There are 10 crystals of space group Pmmm that contain oxygen to choose from, and the goal is a volume per atom of 18.704 Å³ within 0.300 Å³. Candidates are calculated in turn with SevenNet-l3i5 in SevenNet.

Here is the mean atomic mass for all candidates, which was known beforehand.

```
candidate   mean atomic mass (u)
CaCuTeO                       62
SiGe2PbO8                     42
Sr5CdO6                       54
TaNbO5                        51
CdCoO2                        51
CaCuSeO                       50
SrCaTiNbO6                    36
Si2SnPbO8                     43
HfSiGe2O8                     40
HfTi2VO8                      38
```

For crystals of space group Pmmm that contain oxygen, earlier results link a higher mean atomic mass to a larger volume per atom in most cases. This is used to pick the next candidate.

1. The search begins with SrCaTiNbO6, which gives 12.771 Å³.
2. The result is below the target, so I moved to a crystal with a higher mean atomic mass, namely CaCuSeO at 50 u. It gives 18.724 Å³.

The value is acceptably close to 18.704 Å³, which makes this crystal the answer.